**Setting the lattice parameter c of HfO2 (Pca2_1) through the share of Hf replaced by Y**

Using r2SCAN+D3(BJ) in the unnamed code, I looked for the share of Hf replaced by Y that brings the lattice parameter c of HfO2 (Pca2_1) to 5.1418 Å, to within 0.0100 Å. I should say that runs are possible at 0, 6.25, 12.5 and 25 % and at nothing in between.

At 0 %, the first calculation gave 5.0466 Å.

Next comes 12.5 %, with a result of 5.1156 Å. The reason for this choice is that the first run, at an end of the available settings, gave a value that was too low, which leaves only one side open.

The direction was right, but the step was too small. The next run, at 25 %, gave 5.1798 Å.

12.5 % and 25 % are neighbouring settings, and the target of 5.1418 Å lies between their results, but neither comes within the tolerance. The closer of the two is 12.5 %, at 5.1156 Å. A straight line between the two results would reach 5.1418 Å at about 17.6 %.